The aim is to find, among 13 films that contain selenium, one with an ionisation energy of 4.75 eV, within 0.08 eV. Candidates are calculated one after the other with HSE06@PBE in GPAW 26.7.0. All calculations start from structures relaxed earlier with PBEsol.

The table lists the band gap of every candidate, taken from earlier calculations.

\begin{tabular}{lrrr}
\hline
candidate & crystal structure & film & band gap (eV) \\
\hline
Ge4Sn2Te3Se3(010) & Cm & 12.5 Å & 0.83 \\
GeSe(11-20) & R3m & 7.8 Å & 1.12 \\
ZnSe(110) & zinc blende & 15.9 Å & 2.64 \\
Sn3Te2Se(10-10) & P-3m1 & 15.1 Å & 0.27 \\
Hf3Se2O4(100) & – & 8 Å, Se at the surface & 1.69 \\
Zn3Te2Se(11-20) & P3m1 & 8.4 Å & 2.61 \\
Hf5Se2O8(100) & – & 12 Å, Se at the surface & 1.30 \\
Zn2CdSeS2(100) & Imm2 & 7.9 Å & 2.90 \\
Rb2Se3(110) & Cmc2\_1 & 18.7 Å & 1.60 \\
NaBiSeS(11-20) & R3m & 4.1 Å & 2.92 \\
ZnHgSeS(11-20) & R3m & 6.1 Å & 2.22 \\
Zn2SeS(11-20) & R3m & 7.8 Å & 3.28 \\
In2SeS(100) & Pmn2\_1 & 6.0 Å & 1.28 \\
\hline
\end{tabular}

Earlier results for films that contain selenium show that those with a larger band gap mostly have a higher ionisation energy. This guides the choice of candidates. The calculation for In2SeS(100) comes first and yields 5.91 eV. The result exceeds the target. Next comes Sn3Te2Se(10-10), whose band gap is smaller at 0.27 eV. Result: 4.27 eV. The last two results define a straight line that reaches the target at a band gap of about 0.57 eV. The next candidate, Ge4Sn2Te3Se3(010) (0.83 eV), gives 4.71 eV. This crystal is the one sought, and the search stops after three runs.